Effective hole mass screening of crystals of space group P3m1 against a target value

The aim is to find which of 12 crystals of space group P3m1 has an effective hole mass of 0.329 mₑ, to within 0.040 mₑ. The effective hole mass is calculated for one candidate at a time with WC in FLEUR. The geometries used here are not relaxed with the same method as the properties. They come from an earlier relaxation with PBEsol. Earlier calculations give the following values of minimum direct gap for the candidates.

| candidate | minimum direct gap (eV) |
|---|---|
| MgZn2Se3 | 1.41 |
| CaHfS3 | 1.44 |
| SrHfS3 | 1.61 |
| YAl2GaN4 | 2.24 |
| ScAl2GaN4 | 2.91 |
| LuYO3 | 4.29 |
| La2YScO6 | 3.29 |
| Ga2InP3 | 0.90 |
| BaHfS3 | 1.66 |
| ScAl3N4 | 3.00 |
| AlBN2 | 4.99 |
| SiSnC2 | 1.96 |

Among crystals of space group P3m1, a larger minimum direct gap has mostly gone with a larger effective hole mass in earlier results. This trend is used to choose which candidate to try.

YAl2GaN4 is taken first, and its effective hole mass is 0.849 mₑ. With the value above the target, a candidate with a smaller minimum direct gap is needed, and CaHfS3 (1.44 eV) gives 0.570 mₑ. Since the result is above the target, Ga2InP3 is chosen next for its smaller minimum direct gap of 0.90 eV. Its result is 0.191 mₑ. A straight line through the two most recent results gives an estimated minimum direct gap of 1.10 eV for the target. MgZn2Se3, whose minimum direct gap of 1.41 eV is the nearest available, gives 0.277 mₑ. On the basis of the search rule and the values obtained, the required minimum direct gap lies between 1.41 eV and 1.44 eV. None of the candidates not yet calculated has a minimum direct gap in this interval, and the search therefore stops here. The nearest value obtained was 0.277 mₑ, for MgZn2Se3.